The task was to find which of 15 crystals of space group Pmmm had a Debye temperature of 216 K, within 20 K. The Debye temperature was calculated with MACE-MPA-0 in MACE for one candidate at a time.

Before the search, the mean nearest-neighbour distance of each candidate was collected from earlier calculations:

```
candidate    mean nearest-neighbour distance (Å)
Fe2CoPd                                    2.508
Ni2CuSn                                    2.631
TiCrCN                                     2.027
MnFeNiPt                                   2.629
CoCu2Pt                                    2.546
Al6CoRh3Ru2                                2.559
HfSiGeSnO8                                 1.941
Fe2CoPt                                    2.563
Sr2MnInO5F                                 2.131
MnCo3Pd2Pt2                                2.615
InCuAu2                                    2.901
Cd4TeSe2S                                  2.816
Fe2CoNi                                    2.523
Fe6Co5Ni                                   2.471
SiGeSnPbO8                                 1.931
```

Among crystals of space group Pmmm, a larger mean nearest-neighbour distance had mostly come with a lower Debye temperature in earlier results, so this trend was followed when picking candidates.

The first calculation was for Ni2CuSn, and the result was 362 K. To bring the value down, a candidate with a larger mean nearest-neighbour distance was needed. The choice was InCuAu2, at 2.901 Å, and its result was 146 K. The last two results, joined by a straight line, pointed to a mean nearest-neighbour distance of about 2.813 Å. The next candidate was therefore Cd4TeSe2S, with 2.816 Å, and it gave 215 K. This identified the crystal that had been sought, so no more candidates were checked.